Among 8 crystals with the antifluorite structure we look for a crystal whose minimum optical phonon frequency is 192 cm⁻¹ to within 4 cm⁻¹. Each candidate is calculated separately with PBEsol, using GPAW 26.7.0. The table below gives the mean nearest-neighbour distance of every candidate, taken from earlier calculations.

```
candidate  mean nearest-neighbour distance (Å)
Na2S                                      2.82
K2Pt                                      3.23
Mg2Pt                                     2.69
Li2S                                      2.47
Al2Pd                                     2.55
Na2Te                                     3.14
Al2Au                                     2.60
Ga2Pt                                     2.57
```

For crystals with the antifluorite structure, earlier results suggest that a larger mean nearest-neighbour distance usually comes with a lower minimum optical phonon frequency, so the choice follows that trend. The search begins with Al2Pd, and the result is 243 cm⁻¹. The last value is too high. Choosing a larger mean nearest-neighbour distance leads to Mg2Pt, with a mean nearest-neighbour distance of 2.69 Å, which gives 202 cm⁻¹. The value is too high. Moving to a larger mean nearest-neighbour distance, we calculate Na2S, whose mean nearest-neighbour distance is 2.82 Å, and obtain 190 cm⁻¹. The search ends here after three runs: this crystal meets the target.